## Screening crystals of space group C2/m for a target Debye temperature

The target is a Debye temperature of 237 K, within 10 K. There are 12 crystals of space group C2/m to choose from. Each is calculated in turn with PET-OMat-S in UPET. Earlier calculations report the volume per atom for all candidates. The values are collected in the following table.

| candidate | volume per atom (Å³) |
|---|---|
| Sr2CaMgCu4Sb4 | 23.78 |
| Ge6Te2Se3S | 24.05 |
| Fe5CoNi4 | 11.22 |
| ZnNi3Pt2 | 12.94 |
| CoIr2Ru3 | 13.55 |
| Li4NiPdAs4 | 17.68 |
| Cu3Ru | 12.49 |
| Hf2TaW2C5 | 11.40 |
| Zn2CdC3N6 | 11.88 |
| Fe3Ni2Pd | 12.15 |
| Sr2CaMgCu4As4 | 20.58 |
| RuOs3P8 | 14.91 |

Earlier results for crystals of space group C2/m show a trend. Those with a larger volume per atom mostly have a lower Debye temperature. We use this to guide the choice.

First, CoIr2Ru3 is calculated. The result is 481 K. The value exceeds the target. Ge6Te2Se3S, whose volume per atom is larger at 24.05 Å³, is calculated next. It gives 240 K. The value fits the target within the tolerance. The search ends after two runs.